# Finding the shear strain between [100] and [010] that gives Sc3InN4 (Pmmm) a set band gap

Goal: a band gap of 0.71 eV ± 0.01 eV for Sc3InN4 (Pmmm), by varying the shear strain between [100] and [010]. Calculations: PBE, ABINIT 10.8.3. The search is restricted to the settings 0, +1.5, +3 and +4.5 %.

First, at 0 %, the result is 0.74 eV. Since the first run, at an end setting, already gave a value that is too high, only one side is left. Next: +3 %, giving 0.66 eV. The last two runs, joined by a straight line, point to about +1.1 %. At +1.5 %, the closest available, the result is 0.71 eV. The result is close enough to 0.71 eV, so the search is complete after three runs.